A screen of crystals that contain cobalt for a chosen maximum zone-centre phonon frequency without LO shift

We search 13 crystals that contain cobalt for one with a maximum zone-centre phonon frequency without LO shift of 288 cm⁻¹, within 20 cm⁻¹, computing candidates one by one with SevenNet-l3i5 in SevenNet. For each candidate, the mean nearest-neighbour distance from earlier calculations is as follows.

```
candidate,structure,mean nearest-neighbour distance (Å)
CoNiAu2Sn4,C2/m,2.6411
TiTaAl5Co,P4/mmm,2.7094
Fe3Co2Ni,P-3m1,2.3952
Mn2FeCoB4,Pm,1.9641
Zn2Fe3Co3C2,P4mm,2.0147
Co2RhRu,P3m1,2.5088
VCo2PdSi2,P2_1/m,2.3425
CoWSi4,P4/mmm,2.4032
MgCo4Ge,P-6m2,2.3937
CoIr2Si6,P-3m1,2.3624
CoPtW2,Pmm2,2.6943
Co3Ni2Pd,P-3m1,2.4878
CoNi2Ru,F-43m,2.4666
```

The choice is guided by earlier results for crystals that contain cobalt: where the mean nearest-neighbour distance is larger, the maximum zone-centre phonon frequency without LO shift is mostly lower.

The first candidate is CoIr2Si6, with a maximum zone-centre phonon frequency without LO shift of 386 cm⁻¹.

With the result too high, we turn to Co2RhRu, which has a larger mean nearest-neighbour distance (2.5088 Å). Result: 293 cm⁻¹.

That matches the target of 288 cm⁻¹, and the search among crystals stops here.